The aim here is to find the biaxial strain in the (001) plane that gives Ba2SnO4 (I4/mmm) a minimum direct gap of 3.17 eV, within 0.01 eV. I ran the calculations with TM in VASP 6.6.1. The available settings are -1.6, -0.8, 0, +0.8 and +1.6 %. No runs are possible between or beyond these values.

The first run, at −0.8 %, gave 3.27 eV. The result lies above the target, but one run says nothing about the direction, so I added a run at 0 %. That gave 3.21 eV. Drawing a straight line through the last two results, I expected the target near +0.53 %. The closest setting I could use was +0.8 %, which gave 3.17 eV. Since this lies within the tolerance, no further runs were needed. The search took three runs in total.